Objective: find the biaxial strain in the (0001) plane at which the density of GdZnTl (P6_3/mmc) reaches 10.319 g/cm³ within 0.010 g/cm³. Each run is a PBEsol calculation in VASP. Runs are available only at the following settings: -0.8, 0, +0.8 and +1.6 %.

Run 1, at 0 %: 10.477 g/cm³. As stretching a crystal usually lowers its density, a value that is too high indicates on which side to continue. The next run uses +0.8 % and yields 10.397 g/cm³. A straight line through the last two runs reaches the target at about +1.58 %. The nearest available setting is +1.6 %, which gives 10.317 g/cm³. This meets the target within the tolerance, which concludes the search.